Screening crystals with the half-Heusler structure for a target density

The task is to find which of 14 crystals with the half-Heusler structure has a density of 9.8 g/cm³, within 0.4 g/cm³. The density is calculated for one candidate at a time with PBEsol in Quantum ESPRESSO. The table below gives the known mean atomic mass of every candidate.

| candidate | mean atomic mass (u) |
|---|---|
| VNiP | 46.9 |
| BaSrSi | 84.3 |
| HfNiPb | 148.1 |
| GaCuPt | 109.4 |
| KNaSe | 47.0 |
| CsNaSe | 78.3 |
| MgAgSb | 84.6 |
| HfAlCu | 89.7 |
| RbNaSe | 62.5 |
| TaGaPt | 148.6 |
| TiNiSn | 75.1 |
| HfIrSb | 164.2 |
| ScRhSe | 75.6 |
| MgNiSb | 68.3 |

For crystals with the half-Heusler structure, earlier results indicate that the density is mostly higher where the mean atomic mass is higher. This trend is used to select the next candidate. Starting with TiNiSn, the calculated density is 7.4 g/cm³. As the result lies below the target, HfAlCu is chosen next for its higher mean atomic mass of 89.7 u. It yields 8.6 g/cm³. Joining the two latest results by a straight line gives a mean atomic mass of roughly 104.3 u for the target. Among those left, GaCuPt, with 109.4 u, lies nearest. Its result is 11.8 g/cm³. The search ends without a match. Given the results so far and the rule that guided the search, the wanted crystal should have a mean atomic mass between 89.7 u and 109.4 u, yet none of the untried candidates falls in that interval. The closest result was that of HfAlCu, at 8.6 g/cm³.